Using BLYP in VASP 6.6.1, I vary the volume per atom until the pressure of Ag (bcc) is 11.6 GPa to within 0.9 GPa. For this, I am restricted to runs at 17.161, 17.942, 19.5, 20.281 and 21.841 Å³.

The first run, at 20.281 Å³, gives -2.5 GPa. So far the result is too low. I know that a smaller volume means a higher pressure, so the next setting to try was 19.5 Å³. It gave 0.1 GPa.

The linear estimate from the last two runs is about 16.05 Å³. I used 17.161 Å³, the closest setting, and got 12.2 GPa. Close enough to 11.6 GPa. Search done.

The table below collects the runs from this entry in the order I ran them.

| volume per atom (Å³) | pressure (GPa) |
|---|---|
| 20.281 | -2.5 |
| 19.5 | 0.1 |
| 17.161 | 12.2 |